Which of 11 crystals that contain aluminium has an effective electron mass of 0.325 mₑ, within 0.010 mₑ? We calculate the effective electron mass one candidate at a time with LDA in FLEUR. The calculations use structures previously relaxed with PBEsol.

Each candidate's minimum direct gap, taken from earlier calculations, is listed in the table.

\begin{tabular}{lr}
\hline
candidate & minimum direct gap (eV) \\
\hline
Cs2AlAgF6 (Fm-3m) & 3.23 \\
AlInAsP (R3m) & 0.63 \\
ScAl2GaN4 (Cm) & 3.29 \\
AlGa3AsP3 (R3m) & 1.17 \\
AlP (wurtzite) & 2.26 \\
Sc2AlInN4 (Pmmm) & 0.75 \\
LaAlInN3 (P3m1) & 0.63 \\
AlAgO2 (P6\_3/mmc) & 2.64 \\
ScAl2Ga3N6 (P31m) & 2.77 \\
AlBN2 (P-4m2) & 2.96 \\
AlAs (zinc blende) & 1.77 \\
\hline
\end{tabular}

Among crystals that contain aluminium, a larger minimum direct gap has mostly gone with a larger effective electron mass in earlier results, and this guides the search.

First, AlAgO2 is calculated: 0.508 mₑ.

Since the value lies above the target, we turn to AlGa3AsP3, whose minimum direct gap is smaller at 1.17 eV. It gives 0.333 mₑ.

This crystal meets the target of 0.325 mₑ, ending the search after two runs.